Calculations with PET-MAD-S 1.6 in UPET 0.3.1 are used to find out at which pressure the mean nearest-neighbour distance of NbN (wurtzite) equals 1.973 Å, within 0.001 Å. Only the following settings are available for runs: 0, 3, 6 and 9 GPa.

Starting at 6 GPa, we find 1.965 Å.

Here pressure usually brings the atoms closer together. With the value so far too low, that places the next run at 0 GPa, and the result there is 1.981 Å.

A straight line through the last two runs reaches the target at about 3.0 GPa. The nearest available setting is 3 GPa, which gives 1.973 Å.

We have reached the target of 1.973 Å within the tolerance, which ends the search.

The table below lists every run described above, in the order in which it was carried out.

```
pressure (GPa)	mean nearest-neighbour distance (Å)
6	1.965
0	1.981
3	1.973
```